**Tuning the lattice parameter a of BiClO (single layer) through the share of Bi replaced by Y**

Calculations with PBEsol in GPAW are used to find the share of Bi replaced by Y at which BiClO (single layer) has a lattice parameter a of 3.751 Å, to within 0.006 Å. At settings other than 0, 25, 50, 75 and 100 %, no runs could be done.

The first run, at 25 %, gives 3.816 Å. This lies above the target. To find out which way to go, a second run is made at 0 %, and it gives 3.842 Å. The last step went the wrong way, so the next run is at 50 %, on the other side. It gives 3.790 Å. The last step went the right way but not far enough, so the next run is at 75 %, further on. It gives 3.762 Å. Going in the same direction, the next run is at 100 %, since the last step was not large enough. The result is 3.733 Å. The search ended without a match. Between the adjacent settings 75 % and 100 % the result passes 3.751 Å, but neither setting is within the tolerance. The best is 75 %, with 3.762 Å, and a straight line between the two points reaches the target at about 84 %.